Finding the share of Se replaced by S that sets the formation energy of Ge2Sn2TeSe3 (Pm)

Goal: find the share of Se replaced by S that gives Ge2Sn2TeSe3 (Pm) a formation energy of -0.2900 eV/atom, to within 0.0040 eV/atom. Each run is a rev-vdW-DF2 calculation in Quantum ESPRESSO 7.5. Calculations exist for 0, 33.3, 66.7 and 100 % and for no other settings.

A first calculation at 100 % returns -0.3635 eV/atom.

After a first run at the end of the range that came out too low, only one direction is left. 33.3 % gives -0.3082 eV/atom.

The linear estimate is about 11 %. We use 0 %, the nearest setting, and obtain -0.2876 eV/atom.

That matches -0.2900 eV/atom within the tolerance, and the search is done.